Setting the density of FePtSb (P-62m) through the pressure

For FePtSb (P-62m), the pressure is sought at which the density comes to 12.60 g/cm³ within 0.03 g/cm³. The runs use MACE-MPA-0 in MACE. Calculations are available only at the following settings: 0, 2, 4 and 6 GPa.

The first run, at 0 GPa, gives 12.04 g/cm³. It is known that pressure raises the density. As the value is too low, the search moves to 4 GPa and obtains 12.41 g/cm³. A straight line through the last two runs reaches the target at about 6.1 GPa. The nearest available setting, 6 GPa, gives 12.58 g/cm³. The target of 12.60 g/cm³ is thus met within the tolerance, and the search stops here.